The task is to find the thickness of a film with (10-10) faces at which KAgBr2 (P-3m1) has an electron affinity of 3.066 eV, within 0.020 eV, using r2SCAN in GPAW 26.7.0. Calculations are available only at the following settings: 3.7, 7.3, 11 and 14.7 Å.

The search begins at 7.3 Å, with a result of 2.817 eV. A second run is needed to find the direction, since the value is too low. At 11 Å it gives 2.973 eV. The last step went the right way but not far enough, so the next run is at 14.7 Å. It gives 3.052 eV. This is within the tolerance, which ends the search after three runs.

The runs appear in the table below in the order in which they were carried out.

| thickness (Å) | electron affinity (eV) |
|---|---|
| 7.3 | 2.817 |
| 11 | 2.973 |
| 14.7 | 3.052 |